Finding a crystal with the wanted ionisation energy among films that contain sulfur

We look for a crystal with an ionisation energy of 6.065 eV, give or take 0.080 eV, among 14 films that contain sulfur. The ionisation energy is computed for one candidate after another, with PBE in Quantum ESPRESSO.

The table below lists the mean nearest-neighbour distance for each candidate, taken from earlier calculations.

```
candidate,crystal structure,film,mean nearest-neighbour distance (Å)
MgZn4S5(11-20),R3m,7.8 Å,2.306
AgBiS(010),Pnma,4.4 Å,2.460
ZnS(11-20),wurtzite,3.8 Å,2.268
Y4CdAs4S(11-20),R3m,9.0 Å,2.682
HgS(10-10),wurtzite,14.7 Å,2.540
Zn5Se2S3(11-20),R3m,5.9 Å,2.335
HfPbS3(010),Pnma,7.6 Å,2.454
CdZnS2(11-20),R3m,8.0 Å,2.361
SnPb2S3(010),P2_1/m,8.4 Å,2.700
BaCSNCl(010),P2_1/m,9.3 Å,1.970
SnS2(110),I-42d,10.8 Å,2.377
Zn4TeSe2S(11-20),P3m1,4.1 Å,2.378
Zr3S2O4(100),–,"7 Å, S at the surface",2.144
Zn3TeSeS(010),Cm,6.1 Å,2.390
```

Past results for films that contain sulfur point the way: a larger mean nearest-neighbour distance has mostly come with a lower ionisation energy, and the choice follows from that. The first candidate is Zr3S2O4(100), and its ionisation energy comes out as 6.617 eV. The value lies above the target, and MgZn4S5(11-20), whose mean nearest-neighbour distance of 2.306 Å is larger, is tried next. The result is 6.215 eV. A straight line through the last two results puts the target at a mean nearest-neighbour distance of about 2.366 Å. Of the candidates left, CdZnS2(11-20) comes nearest (2.361 Å), and it gives 6.050 eV. That fits the target of 6.065 eV, so this crystal is the answer.